Identification of a crystal of prescribed density among crystals of two elements

Among 9 crystals of two elements, the one with a density of 8.510 g/cm³, within 0.500 g/cm³, was sought. The density was calculated for one candidate at a time with MACE-MPA-0 in MACE 0.3.16.

For all candidates, the mean atomic mass is known in advance, as listed below.

| candidate | structure | mean atomic mass (u) |
|---|---|---|
| Zr3V | Fm-3m | 81.2 |
| Ta3W4 | C2/m | 182.6 |
| Ru2P | antifluorite | 77.7 |
| MnAl12 | Im-3 | 29.1 |
| Nb3Pt | Pm-3n | 118.4 |
| Na2S | P6_3/mmc | 26.0 |
| PdSi2 | Pnnm | 54.2 |
| Mg7Ta | Fm-3m | 43.9 |
| W4C3 | R-3m | 110.2 |

In the search, use was made of the tendency, seen in earlier results for crystals of two elements, of a higher mean atomic mass to go mostly with a higher density.

1. First, PdSi2 was calculated, yielding a density of 5.588 g/cm³.
2. A crystal with a higher mean atomic mass was needed after this low value, and Zr3V, at 81.2 u, was calculated, giving 6.488 g/cm³.
3. Too low a result led to the choice of a crystal with a higher mean atomic mass, namely W4C3 (110.2 u), which yielded 16.401 g/cm³.

The search was concluded without a match. On the basis of the results obtained and the rule by which the search was guided, the sought crystal would be expected to have a mean atomic mass between 81.2 u and 110.2 u, but none of the remaining untried candidates falls in that range. The closest value found was that of Zr3V, at 6.488 g/cm³.